GaInSe2 (R3m): strain along [1-100] under uniaxial stress required for a specified volume per atom

The task is to find the strain along [1-100] under uniaxial stress at which the volume per atom of GaInSe2 (R3m) reaches 26.251 Å³, within 0.020 Å³. Each run is an LDA calculation in CP2K 2026.2. Runs are available only at the following settings: 0, +1.5, +3 and +4.5 %.

The initial run is made at 0 % and gives 25.776 Å³.

It is known that stretching a crystal usually gives it more volume. As the value so far is too low, +1.5 % is the appropriate next setting. It yields 25.944 Å³.

From the last two runs, a linear estimate places the target at about +4.2 %. At +4.5 %, the nearest setting available, the result is 26.255 Å³.

That lies within the tolerance, which ends the search.